Calculations with PBEsol in GPAW are used to find out at which biaxial strain in the (001) plane the mean nearest-neighbour distance of NiIrGe2 (P2_1/c) equals 2.3848 Å, within 0.0005 Å. Only the following settings are available for runs: -2.25, -1.5, -0.75 and 0 %.

The run at 0 % comes first and gives 2.3917 Å. At this stage the value is too high. Physics helps with the next step: stretching a crystal usually moves its atoms apart. We therefore choose -0.75 %, which gives 2.3884 Å. From a straight line through the last two points we estimate -1.57 %. The closest setting available is -1.5 %, giving 2.3847 Å. This result is close enough to the target of 2.3848 Å, and we stop here after three runs.